Which of the crystals that contain magnesium has the wanted band gap

This search looks among 10 crystals that contain magnesium for one with a band gap of 2.691 eV, within 0.100 eV. Candidates are calculated one by one with HSE06 in the unnamed code. Relaxation of the structures was done earlier, with PBE. The following table lists the candidates with their mean atomic mass, known beforehand.

```
candidate     structure  mean atomic mass (u)
Mg6ZnS7            R-3m                  31.1
Mg2Zn3Te3Se2        R3m                  78.5
Mg2Zn3CdSe5S       P3m1                  65.3
MgSe          rock salt                  51.6
MgCd2SnO4          P4mm                  54.0
Mg4As2O9          P-3c1                  26.1
Mg3As2            Pn-3m                  44.6
Mg2Zn3CdO6           C2                  37.8
MgSeO4             Cmcm                  27.9
Mg3SeS2            P3m1                  36.0
```

For crystals that contain magnesium, earlier results link the mean atomic mass and the band gap. A higher mean atomic mass mostly means a smaller band gap. The choice of candidates follows this rule.

MgCd2SnO4 is the first candidate. It gives 0.981 eV. Too low. A crystal with a lower mean atomic mass is next. Mg6ZnS7 has 31.1 u and gives 2.923 eV. The last two results, on a straight line, put the target near 33.8 u in mean atomic mass. The nearest remaining candidate, Mg3SeS2 (36.0 u), gives 3.603 eV. The result for Mg3SeS2 went the wrong way. The mean atomic mass is clearly not the only factor. The search goes on. Since the value is too high, we move to a higher mean atomic mass. The candidate is Mg3As2 (44.6 u), which gives 1.303 eV. A linear estimate from the last two results gives a mean atomic mass of about 39.4 u. The closest remaining candidate is Mg2Zn3CdO6, at 37.8 u. It gives 2.685 eV. The value fits the target within the tolerance. The search ends after five runs.